**Lattice parameter c of BaS2 (C2/c) as a function of share of S replaced by Se**

For BaS2 (C2/c), the lattice parameter c is to be brought to 9.2295 Å within 0.0100 Å by choosing the share of S replaced by Se. Runs use PBEsol in VASP. The available settings are 0, 25, 50, 75 and 100 %, and no others.

The search begins at 0 %, which gives 8.9647 Å. 25 % comes next and gives 9.0354 Å. The opening run, made at the end of the range, came out too low, which left only one direction to search.

The last two runs, joined by a straight line, point to about 94 %. The run is made at 100 %, the nearest setting, and gives 9.2364 Å. The result is within the tolerance. The search is complete after three runs.